We looked for a crystal among 13 crystals of space group I4/mmm whose minimum direct gap is 3.361 eV, with a tolerance of 0.100 eV. Each candidate was calculated in turn with HSE06 in VASP 6.6.1. Before these calculations, the crystal structures had been relaxed with PBEsol. To guide the search, the table shows the known mean atomic mass of each candidate.

| candidate | mean atomic mass (u) |
|---|---|
| Sn4PbS5 | 84.2 |
| SnPb4Se5 | 134.2 |
| K2PtH4 | 39.6 |
| Ca2ZnN2 | 34.7 |
| Na2PtH4 | 35.0 |
| Li3PO4 | 14.5 |
| Rb2PtH4 | 52.9 |
| Bi2SO2 | 96.4 |
| Li2La2Ti3O10 | 35.0 |
| KCuO | 39.5 |
| RbCuO | 55.0 |
| Li2PtH4 | 30.4 |
| Ba2TiO4 | 55.2 |

Our choice was guided by earlier results for crystals of space group I4/mmm, where those with a higher mean atomic mass mostly have a smaller minimum direct gap.

We started with Ca2ZnN2, which gives 1.989 eV.

Since this is too low, the next candidate should have a lower mean atomic mass. We chose Li3PO4 (14.5 u) and got 5.116 eV.

Drawing a straight line through the two latest results, we expect the target near a mean atomic mass of 25.8 u. The closest remaining candidate is Li2PtH4 at 30.4 u, which gives 3.283 eV.

The result for Li2PtH4, 3.283 eV, is within the tolerance, so Li2PtH4 is our answer. The search took three runs.